**Setting the in-plane stress of AlGa3P4 (Amm2) with the biaxial strain in the (001) plane: a worked example**

In this example we search for a value of the biaxial strain in the (001) plane. At that value, the in-plane stress of AlGa3P4 (Amm2) should be 1.377 GPa, give or take 0.200 GPa. We use PET-OMat-S in UPET for every run. Keep in mind that only a few settings are available. They are -1.5, -0.75, +0.75 and +1.5 %.

At +0.75 %, the first calculation yields 0.943 GPa. The current value is too low. Here the physics helps, since more stretching needs more tensile stress. The next setting is therefore +1.5 %. It gives 1.835 GPa. The settings +0.75 % and +1.5 % are neighbours. The target of 1.377 GPa lies between their results. Neither result is within the tolerance, though. The closer one is +0.75 %, with 0.943 GPa. A straight line between the two results reaches the target at about +1.11 %.